At which biaxial strain in the (001) plane does Sr2TiRuO6 (P4/mmm) reach a density of 5.795 g/cm³, within 0.009 g/cm³? We determine this by PET-OMAD-S calculations with UPET. No settings other than -0.75, 0, +0.75 and +1.5 % can be used for a run.

We begin with 0 %, which yields 5.913 g/cm³.

Known from physics: stretching a crystal usually lowers its density. With the current value too high, the search moves to +0.75 % and obtains 5.854 g/cm³.

From a linear estimate through the two most recent runs, the target should lie at about +1.50 %. The next run is at +1.5 %, the nearest available setting, and gives 5.794 g/cm³.

With this, the target of 5.795 g/cm³ is met within the tolerance, and the search stops.

All of the runs discussed so far are gathered below, in the order in which they were made.

<table>
<tr><th>strain (%)</th><th>density (g/cm³)</th></tr>
<tr><td>0</td><td>5.913</td></tr>
<tr><td>0.75</td><td>5.854</td></tr>
<tr><td>1.5</td><td>5.794</td></tr>
</table>